Search among crystals of the WC type for a target Young's modulus

Among 10 crystals of the WC type, one with a Young's modulus of 202.25 GPa (tolerance 20.00 GPa) is sought. Each candidate is calculated in turn at the PET-OMat-S level in UPET 0.3.1.

Values of volume per atom for each candidate, from earlier calculations, are listed below.

| candidate | volume per atom (Å³) |
|---|---|
| CoCu | 11.3 |
| WC | 10.6 |
| MoP | 14.5 |
| HfV | 18.3 |
| WGe | 15.9 |
| NbN | 11.1 |
| WSi | 14.9 |
| TaN | 11.0 |
| CoAg | 14.6 |
| TiN | 9.9 |

Earlier results for crystals of the WC type show that those with a larger volume per atom mostly have a lower Young's modulus. This guides the choice of candidates. Starting with MoP, the result is 347.22 GPa. Since the value is above the target, WGe is chosen next for its larger volume per atom of 15.9 Å³. It yields 208.26 GPa. This is the required crystal. The search is complete after two runs.